Using CP2K with rev-vdW-DF2, we calculate the density of 8 crystals that contain selenium one at a time, until one reaches 6.153 g/cm³ within 0.100 g/cm³. For every candidate the mean atomic mass is known in advance, as listed below.

```
candidate	mean atomic mass (u)
TiPtSe2S2 (P2/m)	77.5
Li2NbSe2 (Fmm2)	52.9
As2SeS2 (Cm)	58.6
NbWSe4 (P-6m2)	98.8
Sb2Te2Se (R-3m)	115.5
ScSbTe2Se (Cm)	100.2
NbSnSe2S2 (P3m1)	72.3
Cd2Bi2Se5 (P-3m1)	115.3
```

To choose among the candidates, we use a trend seen in earlier results for crystals that contain selenium: those with a higher mean atomic mass mostly show a higher density. For NbWSe4, the first crystal we calculate, the density is 7.548 g/cm³. This is too high, so we turn to a crystal with a lower mean atomic mass: NbSnSe2S2, whose mean atomic mass is 72.3 u. It gives 5.362 g/cm³. From a linear estimate based on the last two runs, the target should lie at a mean atomic mass near 81.9 u. The closest candidate left is TiPtSe2S2, with 77.5 u. Its result is 6.202 g/cm³. This crystal is the one we were looking for, so the search ends here.